Among 11 crystals that contain phosphorus, the search looks for one with a maximum zone-centre phonon frequency without LO shift of 430 cm⁻¹ (within 10 cm⁻¹). Each candidate is calculated separately with SevenNet-l3i5 in SevenNet.

The search uses the mean atomic mass of each candidate, already known and given in this table.

\begin{tabular}{lrr}
\hline
candidate & structure & mean atomic mass (u) \\
\hline
MgCdPb2P4 & I-4 & 84 \\
CdGeAsP & R3m & 73 \\
In4SbP3 & Amm2 & 84 \\
Ba4Co2P3Cl3 & C2/m & 72 \\
In2SbP & P3m1 & 96 \\
Cd2SiSnP4 & I-4 & 62 \\
Fe2BiP & P-6m2 & 88 \\
Hf3P2S3 & P-62m & 87 \\
SrHfP2 & R-3m & 82 \\
Ru2AsP & Pmc2\_1 & 77 \\
Si2P2O & Cmc2\_1 & 27 \\
\hline
\end{tabular}

Among crystals that contain phosphorus, earlier results suggest that the maximum zone-centre phonon frequency without LO shift mostly falls as the mean atomic mass rises. The search uses this to choose the next candidate.

The first candidate is CdGeAsP, and its maximum zone-centre phonon frequency without LO shift comes out as 334 cm⁻¹. To bring the result up, the search picks a crystal with a lower mean atomic mass: Cd2SiSnP4 (62 u). It gives 424 cm⁻¹. The search stops here, since this crystal is the one that was looked for.